Which of these 15 crystals of space group P3m1 has an elastic constant C11 of 189.7 GPa, give or take 6.0 GPa? One candidate at a time, LDA calculations in SIESTA answer that.

From earlier calculations, the volume per atom of each candidate is already known:

```
candidate	volume per atom (Å³)
WSeS	18.1
SnTeSe	26.8
LiInSe2	24.9
MgZnO2	11.5
MgBeO2	9.2
SiSeS	19.0
GaInSb2	31.0
Be2PI	19.3
ZnCd2Se3	25.1
AlBN2	8.0
Zn2AsBr	24.1
In4Se3S	27.6
BeCd2Se3	23.3
GaInAsN	18.6
LiInS2	21.8
```

To pick the next candidate, it helps that earlier results for crystals of space group P3m1 show the elastic constant C11 mostly falling as the volume per atom rises: a larger volume per atom tends to mean a lower elastic constant C11.

The first candidate is AlBN2, and its elastic constant C11 comes out as 482.0 GPa. Too high. Moving to a larger volume per atom, the next candidate is SnTeSe at 26.8 Å³, giving 87.9 GPa. A straight line through the last two results puts the target at a volume per atom of about 21.9 Å³. Of those left, LiInS2 comes nearest (21.8 Å³), and it gives 74.2 GPa. Against expectation, LiInS2 lands further from the target, which shows that volume per atom isn't the only factor. With the last result too low, MgZnO2 follows (volume per atom 11.5 Å³, which is smaller), and it gives 212.4 GPa. Since the result is above the target, I picked WSeS, with a larger volume per atom of 18.1 Å³, and got 203.2 GPa. That is too high, so a crystal with a larger volume per atom comes next: SiSeS, whose volume per atom is 19.0 Å³. It gives 189.6 GPa. Close enough: this is the crystal that was wanted.